**Finding the biaxial strain in the (0001) plane that gives NiRu3 (P-6m2) a chosen Fermi velocity**

We want the Fermi velocity of NiRu3 (P-6m2) to come to 3.83 ×10⁵ m/s, within 0.01 ×10⁵ m/s, and ask which biaxial strain in the (0001) plane achieves this. The answer comes from PBE calculations in the unnamed plane-wave code. Only the settings 0, +1, +2 and +3 % are open to calculation, and no values in between can be tried.

Our first calculation is made at +2 %. It gives 3.91 ×10⁵ m/s. This is too high, and a single run does not tell us which way to go. A second run at 0 % gives 4.04 ×10⁵ m/s. A linear estimate from the last two runs puts the target near +3.2 %. The nearest setting we can use is +3 %, and it gives 3.83 ×10⁵ m/s. This meets the tolerance, and no further runs are needed.

Here are all the runs from this section, arranged in the order in which they were performed.

| strain (%) | mean Fermi velocity (×10⁵ m/s) |
|---|---|
| 2 | 3.91 |
| 0 | 4.04 |
| 3 | 3.83 |